Which of the crystals that contain sulfur has the wanted minimum direct gap

We look for a crystal among 12 crystals that contain sulfur whose minimum direct gap is 2.17 eV, to within 0.09 eV. Candidates are calculated one by one with PBE0@PBE in GPAW. The crystal structures were relaxed beforehand with a different method, LDA.

For all candidates the mean atomic mass is already known. It is listed here.

| candidate | mean atomic mass (u) |
|---|---|
| HfS2 (P4_2/nmc) | 80.87 |
| ZnS (zinc blende) | 48.72 |
| ZnCdHgS3 (Imm2) | 79.09 |
| HfS2 (Pca2_1) | 80.87 |
| NaAlSeS (R3m) | 40.25 |
| Cd8SeS7 (P3m1) | 75.17 |
| Cd2SeS (R3m) | 83.96 |
| CaSeS (Cc) | 50.37 |
| Tl2SnBiAsS6 (P3) | 91.25 |
| K2S (antifluorite) | 36.75 |
| Ga2S3 (Cc) | 47.13 |
| ZnCd2Te2S (Imm2) | 96.24 |

We rely on a trend seen in earlier results for crystals that contain sulfur. Those with a higher mean atomic mass mostly have a smaller minimum direct gap.

The first candidate is Cd8SeS7, whose minimum direct gap comes out at 2.47 eV.

The result lies above the target, so the search moves to a higher mean atomic mass. HfS2 (P4_2/nmc), at 80.87 u, gives 2.29 eV.

Drawing a straight line through the last two results, we expect the target near a mean atomic mass of 84.67 u. Cd2SeS, with 83.96 u, is the nearest remaining candidate and gives 2.30 eV.

Contrary to the rule of thumb, Cd2SeS takes us further from the target. The mean atomic mass clearly does not decide everything, and we carry on. Since the result exceeds the target, the next choice is Tl2SnBiAsS6, whose mean atomic mass of 91.25 u is higher. It yields 2.15 eV.

This crystal is the one the search was for. It took four runs to find it.